This search looks for the biaxial strain in the (10-10) plane at which the density of Al2GaN3 (P-3m1) comes to 5.092 g/cm³, within 0.010 g/cm³. Each run uses PET-OMAD-S in UPET. Only the values 0, +1.2, +2.4 and +3.6 % can be sampled in the calculations.

The starting point is 0 %. It gives 5.291 g/cm³. The last value was too high. It is known that stretching a crystal usually lowers its density. This points to +1.2 % as the next setting. The run gave 5.196 g/cm³. A linear estimate from the last two runs puts the target near +2.5 %. The closest setting is +2.4 %. It gives 5.098 g/cm³. This result lies close enough to the target of 5.092 g/cm³. The search stops after three runs.